## Tuning the Poisson's ratio of InP (zinc blende) by biaxial strain in the (001) plane

The question is at which biaxial strain in the (001) plane the Poisson's ratio of InP (zinc blende) reaches 0.2931, within 0.0006. Calculations with PBEsol in Quantum ESPRESSO answer it. Only the settings -1.5, -1, -0.5 and 0 % are available for runs.

A first calculation at -1.5 % yields 0.3044. The opening run used the extreme setting at one end. Its value lay above the target. The remaining candidates all lie on one side of it. Of these, -0.5 % comes next. It yields 0.2963.

A straight line through the last two runs reaches the target at about -0.10 %. The nearest available setting is 0 %. It gives 0.2928. The tolerance is met. The search is complete after three runs.